**Search over strain along [100] under uniaxial stress for a target volume per atom of YSc2N3 (Immm)**

At which strain along [100] under uniaxial stress does the volume per atom of YSc2N3 (Immm) come to 12.641 Å³, within 0.006 Å³? Runs with r2SCAN in VASP were made to find out. Runs were possible only at the following settings: -0.5, 0, +0.5 and +1 %.

At +0.5 %, the first run gave 12.603 Å³. The value so far was too low. Since stretching a crystal usually gives it more volume, the next run used +1 %, which gave 12.642 Å³. The value lay within the tolerance, which ended the search. Interpolation between the runs put the exact value of 12.641 Å³ at about +0.987 %.